**Which of the crystals that contain calcium has the wanted minimum direct gap**

The goal is to find which of 8 crystals that contain calcium has a minimum direct gap of 2.082 eV, within 0.070 eV. The minimum direct gap is calculated with optB88-vdW in VASP 6.6.1, one candidate at a time. These calculations start from structures that had already been relaxed with PBEsol. Each candidate has a known mean atomic mass. These values are given below.

| candidate | mean atomic mass (u) |
|---|---|
| SrCaHf2O6 (P4/mmm) | 58.1 |
| CaSnO3 (R-3) | 41.4 |
| SrCaZr2O6 (P4/mmm) | 40.6 |
| BaCaTi2O6 (P4/mmm) | 36.9 |
| Ca2ZrSnO6 (I4/m) | 38.6 |
| SrCaTi2O6 (P4/mmm) | 31.9 |
| Ca3BN3 (P4/mmm) | 24.7 |
| Ca2LaNbO6 (Fm-3m) | 40.8 |

The choice of candidate follows earlier results. For crystals that contain calcium, the mean atomic mass and the minimum direct gap mostly rise together.

I started with CaSnO3. The calculation gives 3.455 eV.

The last result is above the target. So I looked for a lower mean atomic mass. SrCaTi2O6 has a mean atomic mass of 31.9 u and gives 1.990 eV.

Since the value is too low, the search moves to a higher mean atomic mass. The next candidate is BaCaTi2O6, with 36.9 u. It gives 2.101 eV.

The target of 2.082 eV is met within the tolerance. The search over crystals took three runs.